The question addressed here is at which share of Se replaced by Te the volume per atom of BaSe (rock salt) reaches 40.291 Å³, within 0.300 Å³, and calculations with UPET 0.3.1 at the PET-OMAD-S level are used to answer it. Because runs can be performed only at 0, 25, 50, 75 and 100 %, the discussion that follows is confined to these settings.

Starting at 0 %, one obtains 35.308 Å³. A value that is too low at the very end of the range leaves only the settings on one side to be tried, and the search accordingly moved to 25 %, where the result was 37.109 Å³. On a linear estimate the target lies at about 69 %, and at 75 %, the nearest setting available, one obtains 40.355 Å³. The result is therefore close enough to the target, and the search concluded after three runs.

The runs described above are collected in the following table in the order in which they were carried out.

| share replaced (%) | volume per atom (Å³) |
|---|---|
| 0 | 35.308 |
| 25 | 37.109 |
| 75 | 40.355 |